Which of the crystals of space group R3m that contain sulfur has the wanted minimum direct gap?

Here it is shown how one of 9 crystals of space group R3m that contain sulfur can be found with a minimum direct gap within 0.05 eV of 0.43 eV. Each calculation is made with LDA in CP2K and covers a single candidate. The structures were not relaxed in these calculations. They had already been relaxed with r2SCAN.

Before the search is started, the mean atomic mass is known for every candidate, as shown below.

```
candidate,mean atomic mass (u)
Na3SbSeS3,45.74
Zn2Cd2HgS5,71.65
ZnS,48.72
Cd5SeS4,76.93
CdS,72.23
CdPbSeS,107.66
MgCdS2,50.21
CdPb4Te4S,148.37
Ga4CdAs4S,72.30
```

In earlier results for crystals of space group R3m that contain sulfur, crystals with a higher mean atomic mass mostly showed a smaller minimum direct gap. Candidates are therefore picked with this trend in mind. A value of 1.57 eV is obtained for Na3SbSeS3, the first candidate. The value is too high. The next candidate is therefore Cd5SeS4, whose mean atomic mass of 76.93 u is higher, and 0.44 eV is found for it. This result lies within the tolerance, and the search among the crystals is stopped here after two runs.